Target: a density of 4.67 g/cm³ ± 0.07 g/cm³, sought among 10 crystals with the cubic perovskite structure that contain chlorine. Each candidate is a separate PBE calculation in the unnamed plane-wave code. The candidates and their previously known mean atomic mass are listed here.

```
candidate  mean atomic mass (u)
RhPbCl3                   83.29
NaZnCl3                   38.94
NaSnCl3                   49.61
TlPbCl3                  103.59
CsPbCl3                   89.29
CaBiCl3                   71.08
NaPtCl3                   64.88
MgAuCl3                   65.53
NaFeCl3                   37.04
GaTeCl3                   60.73
```

For crystals with the cubic perovskite structure that contain chlorine, earlier results link a higher mean atomic mass to a higher density in most cases, so candidates were chosen with this in mind.

1. A first calculation for GaTeCl3 returns 2.98 g/cm³.
2. As the result falls short of the target, the next candidate has a higher mean atomic mass. TlPbCl3 (103.59 u) yields 4.67 g/cm³.

That matches 4.67 g/cm³ closely enough, so the search stops after two runs.